# Searching among crystals that contain sulfur for a prescribed volume per atom

Which of 12 crystals that contain sulfur has a volume per atom of 19.8 Å³, within 0.6 Å³, is examined here with PBE in VASP 6.6.1, the volume per atom being calculated for one candidate at a time. For all candidates the mean atomic mass is available beforehand, as given below.

| candidate | mean atomic mass (u) |
|---|---|
| SnPb5S6 (P-3m1) | 112 |
| ZrGa2S2 (P6/mmm) | 59 |
| Au2TeS3 (P-6m2) | 103 |
| CdS (NiAs type) | 72 |
| Be3Te2S (C2/m) | 52 |
| Be2CdS2 (I4/mmm) | 39 |
| Mg5ZnS6 (P1) | 32 |
| MgPtS3 (cubic perovskite) | 63 |
| Zn4S (P4/mmm) | 59 |
| Co2S (P6/mmm) | 50 |
| Sb3S2 (P4/mmm) | 86 |
| Rb5Na2S (P6/mmm) | 63 |

Earlier results for crystals that contain sulfur show that those with a higher mean atomic mass mostly have a larger volume per atom. This trend was used to guide the choice of candidates. The search is begun with MgPtS3, giving 21.5 Å³. The result lies above the target. Accordingly, ZrGa2S2, whose mean atomic mass of 59 u is lower, is calculated next and gives 20.0 Å³. This crystal is therefore the one that was sought, and the search was concluded after two runs.